## Determination of the biaxial strain in the (010) plane that sets the volume per atom of BaAg2GeSe3S (Cm)

To find the biaxial strain in the (010) plane giving BaAg2GeSe3S (Cm) a volume per atom of 25.892 Å³ (tolerance 0.050 Å³), a series of PET-MAD-S 1.6 calculations was run in UPET. Permitted settings for the runs: -1.5, -0.75, 0, +0.75 and +1.5 %.

The search starts at 0 %, with a result of 26.133 Å³.

Given that the present value is too high and that stretching a crystal usually gives it more volume, the appropriate next setting is -1.5 %. It gives 25.681 Å³.

A linear estimate from the last two points puts the target near -0.80 %. The run at -0.75 %, the closest available setting, gives 25.905 Å³.

The deviation from the target is within the tolerance, which ends the search.